At which biaxial strain in the (0001) plane does the volume per atom of GaPO4 (P3_121) equal 13.93 Å³, within 0.05 Å³? The question is answered by SevenNet-0 calculations in SevenNet 0.13.0. No settings other than -2.4, -1.2, 0, +1.2 and +2.4 % are accessible to calculation.

The first run, at 0 %, gives 13.67 Å³.

At this stage the result was too low. It is known that stretching a crystal usually gives it more volume. Accordingly, the search moved to +1.2 %, where the calculated value was 13.91 Å³.

This satisfies the tolerance. In total the search comprised two runs.